For Zn3SeS2 (P6_3mc), runs with G0W0@r2SCAN in VASP 6.6.1 search for the pressure that brings the minimum direct gap to 3.14 eV, within 0.02 eV. Before the calculations, each structure was relaxed with PBEsol. Runs are possible only at 0, 2, 4, 6 and 8 GPa.

Starting at 6 GPa yields 3.35 eV. That is too high, and one run does not show which way to go, so a second run follows at 4 GPa. It gives 3.26 eV. Drawing a straight line through the last two points puts the target near 1.3 GPa, so 2 GPa comes next and gives 3.18 eV. Right direction, but short of the target. Going on to 0 GPa gives 3.07 eV. Neither 0 GPa nor 2 GPa hits the target of 3.14 eV within the tolerance, although the two neighbouring settings bracket it. With 3.18 eV, 2 GPa comes closest. On a straight line between their results, the target falls at about 1.3 GPa.

Run log, in chronological order:

```
pressure (GPa)	minimum direct gap (eV)
6	3.35
4	3.26
2	3.18
0	3.07
```